The task is to find the strain along [001] under uniaxial stress at which the mean nearest-neighbour distance of AlRu (CsCl type) reaches 2.600 Å, within 0.001 Å. PBE calculations in CP2K 2026.2 provide the answer. The setup permits calculations at -2.4, -1.2, 0, +1.2 and +2.4 % and at no other settings.

The search begins at 0 %, which gives 2.607 Å.

The current result is too high, and stretching a crystal usually moves its atoms apart. The search therefore tries -1.2 % next and obtains 2.603 Å.

A straight line through the last two runs reaches the target at about -2.1 %. The nearest available setting is -2.4 %, which gives 2.600 Å.

This lies within the tolerance around the target of 2.600 Å, so the search stops after three runs.